### Screening films that contain oxygen by ionisation energy

Which of these 9 films that contain oxygen has an ionisation energy of 6.86 eV, within 0.09 eV? I calculate the ionisation energy one candidate at a time, with HSE06@PBE in GPAW. Structural relaxation was done separately, with PBEsol. Known band gaps of the candidates, from earlier calculations:

| candidate | crystal structure | film | band gap (eV) |
|---|---|---|---|
| AlHO2(001) | Pa-3 | 9.5 Å | 6.0 |
| BaO(001) | rock salt | 8.4 Å | 3.2 |
| LiAlO2(11-20) | R-3m | 5.6 Å | 5.1 |
| MgO(110) | rock salt | 14.9 Å | 3.7 |
| YNbO4(100) | P2_1 | 5.1 Å | 4.5 |
| Mg5Zn2O7(001) | C2/m | 13.2 Å | 3.7 |
| TaAlO4(001) | P2/c | 4.9 Å | 4.6 |
| HfSnO4(010) | – | 7 Å, O at the surface | 3.9 |
| Li2HIO(001) | Pnma | 9.7 Å | 4.8 |

My choice follows earlier results for films that contain oxygen, in which the ionisation energy is mostly higher where the band gap is larger. First candidate: AlHO2(001). Result: 8.27 eV. That is above the target. Next is LiAlO2(11-20), with a smaller band gap of 5.1 eV. Result: 7.23 eV. A straight line through the last two results puts the target at a band gap of about 4.8 eV. Of those left, Li2HIO(001) comes nearest, at 4.8 eV. It gives 6.48 eV. I made three runs in total and found nothing. Judging by those results and the search rule, the wanted band gap lies between 4.8 eV and 5.1 eV. I have no untried candidate there. The closest I got was 7.23 eV, for LiAlO2(11-20).